## Workflow record: lattice parameter a of ScH2 (fluorite) controlled by share of H replaced by O

At which share of H replaced by O would the lattice parameter a of ScH2 (fluorite) come to 4.7990 Å, within 0.0020 Å? This was determined by PET-MAD-S 1.6 calculations in UPET 0.3.1. Runs were possible only at the following settings: 0, 3.12, 6.25 and 12.5 %.

Starting at 3.12 %, the calculated value was 4.7857 Å. The result was too low. With only one point, the direction was unknown, so 0 % was tried next, and it gave 4.7733 Å. Following a straight line through the last two points, the target was expected at about 6.5 %. The next run, at 6.25 %, gave 4.7983 Å. This met the target: at 6.25 % the value was 4.7983 Å, after three runs in total.